Li2BrCl (P3m1): the thickness of a film with (11-20) faces that gives a chosen ionisation energy

The question here is the thickness of a film with (11-20) faces at which the ionisation energy of Li2BrCl (P3m1) comes to 7.169 eV, within 0.008 eV. It is answered by calculations with PBEsol in the unnamed plane-wave code. Calculations can be done at 4, 8, 12 and 16 Å and at no other setting.

A first calculation at 12 Å yields 7.189 eV. This is too high, and one run does not show which way to go, so a second run is made at 8 Å. It gives 7.242 eV. The wrong direction was taken in the last step, so 16 Å, on the other side, is tried next. It yields 7.170 eV. With 7.170 eV at 16 Å, the target of 7.169 eV is met after three runs.